### Finding a match in maximum zone-centre phonon frequency without LO shift among crystals that contain lanthanum

The goal is to find, among 8 crystals that contain lanthanum, a crystal whose maximum zone-centre phonon frequency without LO shift is 599.6 cm⁻¹ to within 20.0 cm⁻¹. The maximum zone-centre phonon frequency without LO shift was computed with MACE-MPA-0 in MACE 0.3.16, candidate by candidate. The table lists the mean atomic mass of each candidate, which was known beforehand:

\begin{tabular}{lrr}
\hline
candidate & structure & mean atomic mass (u) \\
\hline
LaTiTeO2 & P4/mmm & 69 \\
LaYTi2O6 & I-42m & 42 \\
La2Cd3Pt3 & Amm2 & 150 \\
La2TiFeO6 & P4/mmm & 48 \\
La2NiSiO6 & P4/mmm & 46 \\
La2AgAu4Sn & R-3m & 162 \\
LaNbC2 & P4/mmm & 64 \\
KLaCr2O6 & P4/mmm & 38 \\
\hline
\end{tabular}

The earlier results for crystals that contain lanthanum point to a trend: a higher mean atomic mass mostly goes along with a lower maximum zone-centre phonon frequency without LO shift. That's what guides the choice here.

1. LaNbC2 comes first, at 539.4 cm⁻¹.
2. That's below the target. Next is La2TiFeO6, whose mean atomic mass is lower at 48 u, and it gives 603.8 cm⁻¹.

This crystal fits 599.6 cm⁻¹, which means the search is over after two runs.